This entry records a search for the thickness of a film with (11-20) faces that brings the ionisation energy of Al2Ga2As3P (R3m) to 5.454 eV, with a tolerance of 0.005 eV. Each run uses LDA in VASP. Calculations are available only at 3.9, 5.9, 7.9 and 9.8 Å.

The search begins at 7.9 Å, which gives 5.443 eV. This lies below the target. To establish the direction, a second run is carried out at 5.9 Å, which gives 5.456 eV. This meets the target within the tolerance, so the search is complete after two runs.